Which of the crystals that contain aluminium has the wanted effective hole mass

This entry searches 12 crystals that contain aluminium for an effective hole mass of 1.56 mₑ, within 0.05 mₑ. Each candidate is calculated in turn with rev-vdW-DF2 in CP2K. Earlier calculations give the band gap of each candidate. They are listed below.

| candidate | structure | band gap (eV) |
|---|---|---|
| Al2SeS | P-6m2 | 1.25 |
| AlGaO3 | R3c | 3.52 |
| Al4Se3S | P3m1 | 1.25 |
| Sc2Al2InN5 | C2/m | 1.19 |
| YSc2Al2N5 | C2/m | 0.60 |
| Al2Ga2SbAs3 | P-4m2 | 0.50 |
| YAl2In3N6 | Cm | 0.85 |
| AlP | wurtzite | 2.01 |
| YAl2Ga3N6 | Cm | 1.91 |
| Sc6Al3GaIn2N12 | P-1 | 1.38 |
| Al2In2SbP3 | Amm2 | 0.42 |
| Sc3Al2InN6 | P31m | 2.05 |

Within crystals that contain aluminium, the effective hole mass is mostly larger where the band gap is larger. Earlier results show this trend. It guides which candidate comes next.

The first candidate is AlP. Its effective hole mass comes out at 0.43 mₑ.

The result is below the target. The next candidate should have a larger band gap. AlGaO3, at 3.52 eV, gives 1.53 mₑ.

That is close enough to 1.56 mₑ. This crystal is the one looked for.